Tuning the mean nearest-neighbour distance of GeSnS4 (P-3m1) by shear strain between [11-20] and [0001]

This study addressed the shear strain between [11-20] and [0001] required for a mean nearest-neighbour distance of 2.5253 Å in GeSnS4 (P-3m1), within 0.0005 Å. The mean nearest-neighbour distance was calculated with vdW-DF-cx using SIESTA. Only the settings 0, +1.12, +2.25 and +3.38 % were available for the calculations.

The starting point was 0 %, with a result of 2.5318 Å.

An extreme setting was used first, and its result was too high. This left settings on one side only. Of these, +2.25 % was calculated next, with a result of 2.5254 Å.

The result was accordingly accepted as matching the target of 2.5253 Å, and the search was stopped.